**Finding a target elastic constant C12 among crystals of space group P-3m1**

Question: which of 10 crystals of space group P-3m1 has an elastic constant C12 of 102.73 GPa, within 5.00 GPa? The elastic constant C12 is calculated with PBE in VASP, one candidate at a time.

Earlier calculations give the volume per atom of each candidate:

| candidate | volume per atom (Å³) |
|---|---|
| NaAu3Se2 | 28.00 |
| Sc2InN3 | 12.03 |
| Rb2PtSi2 | 41.89 |
| CdSn2S3 | 23.67 |
| LuYO3 | 13.21 |
| MgCu2N2 | 10.66 |
| Ti2AlN3 | 9.26 |
| TiTl2F6 | 17.38 |
| Rb2SnF6 | 18.23 |
| CuAuSn2 | 21.47 |

Earlier results for crystals of space group P-3m1 show a trend. Those with a larger volume per atom mostly have a lower elastic constant C12. This guides the choice.

Start with CdSn2S3. Result: 45.91 GPa. The value falls short. The choice moves to a smaller volume per atom: Sc2InN3, at 12.03 Å³. It gives 103.35 GPa. The tolerance is met, so this is the crystal we wanted.